## Tuning the mean nearest-neighbour distance of ZnS (P6_3mc) by shear strain between [1-100] and [11-20]

ZnS (P6_3mc): which shear strain between [1-100] and [11-20] gives a mean nearest-neighbour distance of 2.3229 Å, to within 0.0005 Å? Calculations with r2SCAN in the unnamed code should answer this. Possible settings for the runs: 0, +2.25, +4.5 and +6.75 % only.

Run 1, at 0 %, gives 2.3332 Å.

An end setting was used first and its value is too high. Only one side is left to search, and +4.5 % comes next, with 2.3261 Å.

Drawing a straight line through the last two points puts the target near +6.5 %. The closest setting on offer is +6.75 %. Result: 2.3230 Å.

This is close enough to 2.3229 Å, so the search ends here, after three runs.